### Volume per atom of AlN (wurtzite) as a function of biaxial strain in the (0001) plane

This entry determines the biaxial strain in the (0001) plane at which AlN (wurtzite) attains a volume per atom of 11.10 Å³, within a tolerance of 0.03 Å³. The calculations use PBE and were run in VASP. It should be understood that results can be obtained solely at 0, +1.5, +3 and +4.5 %.

At +1.5 %, the starting point, the result is 10.86 Å³. At this stage the result is too low. It is known that stretching a crystal usually gives it more volume, and the search therefore moves to +4.5 %, where the value is 11.28 Å³. On a linear estimate from the preceding two runs, the target should be met near +3.2 %. The next run is at +3 %, the nearest setting available, and gives 11.08 Å³. This result agrees with the target of 11.10 Å³ within the tolerance, and the search ends after three runs.

The table below records each run in the sequence in which it was performed.

```
strain (%)	volume per atom (Å³)
1.5	10.86
4.5	11.28
3	11.08
```